The mean nearest-neighbour distance of Si5GeN8 (Pm) is to be brought to 1.723 Å, within 0.002 Å, by choice of the biaxial strain in the (001) plane. Runs at several settings are calculated with PBE in VASP. Runs can be performed at the following settings only: -4.5, -3, -1.5 and 0 %.

A first run at 0 % gives 1.750 Å.
It is known that stretching a crystal usually moves its atoms apart. With the current value too high, the search was therefore moved to -1.5 %, which gave 1.740 Å.
The last two runs are joined by a straight line, which meets the target at about -4.0 %. The nearest setting, -4.5 %, gives 1.718 Å.
As the target is bracketed by -4.5 % and -1.5 %, the run at -3 % is made next. It gives 1.730 Å.
The target of 1.723 Å could not be met within the tolerance. It lies between the results for -4.5 % and -3 %, two neighbouring settings, of which -4.5 % comes closer with 1.718 Å. Interpolating linearly between the two results, 1.723 Å is reached at about -3.9 %.